### Finding the biaxial strain in its plane that gives In2TeSe (single layer) the film height we want

Our task is to find the biaxial strain in its plane at which In2TeSe (single layer) has a film height of 5.43 Å, within 0.01 Å. We shall do this by running PBE calculations in GPAW. You cannot pick any setting you like, though. A run can be carried out at -2, -1, 0, +1 and +2 % only.

We begin at 0 %, which gives 5.47 Å.

Since the result is too high and one point tells us nothing about the direction, we add a run at +2 %. This gives 5.38 Å.

Using a linear estimate based on the last two runs, the target should lie at about +0.9 %. We try +1 %, the nearest available setting, which gives 5.43 Å.

That is close enough to the target of 5.43 Å, and we can stop.